**Search for a specified refractive index in crystals that contain nitrogen**

This section identifies which of 8 crystals that contain nitrogen reaches a refractive index of 2.412 to within 0.030. Each candidate is calculated in turn with LDA in Quantum ESPRESSO 7.5. Prior to these calculations, the structures were relaxed with PBEsol.

The following table lists the band gap of the candidates, taken from earlier calculations.

| candidate | structure | band gap (eV) |
|---|---|---|
| GaAl3N4 | P-43m | 3.34 |
| GaAlN2 | P3m1 | 2.89 |
| ScGaInN3 | P3m1 | 1.47 |
| NaCNO | R3m | 4.17 |
| YScInN3 | P3m1 | 1.09 |
| ScB3N4 | P3m1 | 1.44 |
| GaBN2 | R3m | 2.85 |
| ScAl5N6 | C2/m | 2.54 |

The choice of candidates follows a trend from earlier results for crystals that contain nitrogen: a larger band gap mostly comes with a lower refractive index.

The calculation begins with ScGaInN3 and yields 3.091.

Being above the target, the result calls for a larger band gap. The next candidate, GaAlN2 at 2.89 eV, gives 2.258.

From the last two results, a linear estimate suggests a band gap of about 2.63 eV. Among the remaining crystals, ScAl5N6 (2.54 eV) is closest, and its value is 2.463.

A straight line through the last two results puts the target at a band gap of about 2.63 eV. Of the remaining candidates, GaBN2 comes nearest (2.85 eV), and it gives 2.322.

No untried candidate has a band gap in the interval from 2.54 eV to 2.85 eV, which is where the results and the search rule locate the wanted crystal. The search therefore stops here. The nearest result was that of ScAl5N6, 2.463.